### Identification of a crystal with a specified formation energy among crystals that contain lithium

The aim is to identify, among 11 crystals that contain lithium, one with a formation energy of -0.6513 eV/atom within 0.0800 eV/atom. The candidates are calculated one after the other with LDA in Quantum ESPRESSO. From earlier calculations, the mean nearest-neighbour distance is known for each of the candidates. The table below gives these values.

| candidate | mean nearest-neighbour distance (Å) |
|---|---|
| LiNbO3 (R-3) | 1.92 |
| LiCdAu2Pt4 (Pmmm) | 2.71 |
| Li2CdPb (Heusler) | 2.86 |
| Li2CuAs (P6_3/mmc) | 2.45 |
| LiInO (P4/mmm) | 2.11 |
| Li2CuP (P6_3/mmc) | 2.38 |
| LiSrH3 (cubic perovskite) | 2.00 |
| Li2CuSb (P6_3/mmc) | 2.58 |
| LiNbMnO4 (Imma) | 1.95 |
| LiAlGe (half-Heusler) | 2.55 |
| LiCdPdSn (F-43m) | 2.78 |

Earlier results for crystals that contain lithium show that those with a larger mean nearest-neighbour distance mostly have a higher formation energy. This is used to guide the choice of candidates.

1. The search begins with Li2CuAs, and its formation energy is found to be -0.5463 eV/atom.
2. Since the value exceeds the target, a candidate with a smaller mean nearest-neighbour distance is chosen, namely LiInO (2.11 Å). The calculation yields -1.3393 eV/atom.
3. A linear estimate from the last two results puts the target at a mean nearest-neighbour distance of about 2.40 Å. The closest remaining candidate is Li2CuP (2.38 Å), for which -0.6218 eV/atom is obtained.

This crystal meets the target of -0.6513 eV/atom within the tolerance and is thus the one that was sought. The search required three runs.